Search for a specified ionisation energy in single layers

This section identifies which of 14 single layers reaches an ionisation energy of 4.68 eV to within 0.10 eV. Each candidate is calculated in turn with HSE06 in VASP 6.6.1. The calculations start from structures previously relaxed with PBEsol.

Values of band gap for all candidates, known from earlier calculations, are collected in the table below.

```
candidate,band gap (eV)
ZnBiSbTe4,0.76
HfPtSe2S2,1.19
MnBiSbTe4,1.08
Zr4TeSeS6,0.93
KF,6.62
Si3As2P,2.20
Ge3SnC4,2.85
LuCl3,6.86
Bi3SbTe4Se2,1.16
LiSbBr4,2.76
Pb2SO,2.01
Ge4Se3S,1.37
Rb2O,0.93
GeBr2,3.15
```

Earlier results for single layers show that those with a larger band gap mostly have a higher ionisation energy. This guides the choice of candidates.

As the first candidate, Rb2O has an ionisation energy of 2.05 eV. This is below the target, so a crystal with a larger band gap is next: GeBr2, with 3.15 eV. It gives 6.93 eV. From the last two results, a linear estimate suggests a band gap of about 2.13 eV. Among the remaining crystals, Si3As2P (2.20 eV) is closest, and its value is 5.76 eV. Linear estimation from the last two results points to a band gap of about 1.32 eV. We take Ge4Se3S, whose band gap of 1.37 eV is the closest available, and obtain 4.48 eV. The value is too low. We therefore turn to Pb2SO, whose band gap is larger at 2.01 eV, and obtain 4.74 eV. Pb2SO gives 4.74 eV, which meets the target, and the search ends.